**Finding the pressure at which ScZrNi3Ru3 (P-4m2) reaches a target volume per atom**

The pressure is sought at which the volume per atom of ScZrNi3Ru3 (P-4m2) reaches 13.495 Å³, within 0.020 Å³. This is answered by calculations with PBEsol in VASP. The runs are limited to 0, 2.5, 5 and 7.5 GPa.

A first run at 0 GPa gives 13.657 Å³. The present value is too high. The side to search is set by a known relation: pressure lowers the volume per atom. Accordingly 5 GPa is used. It yields 13.342 Å³. A straight line through the last two runs reaches the target at about 2.6 GPa. The nearest available setting is 2.5 GPa. It gives 13.494 Å³. The tolerance is met, so no further runs are needed.

The runs are collected in the table below. They are given in the order in which they were carried out.

| pressure (GPa) | volume per atom (Å³) |
|---|---|
| 0 | 13.657 |
| 5 | 13.342 |
| 2.5 | 13.494 |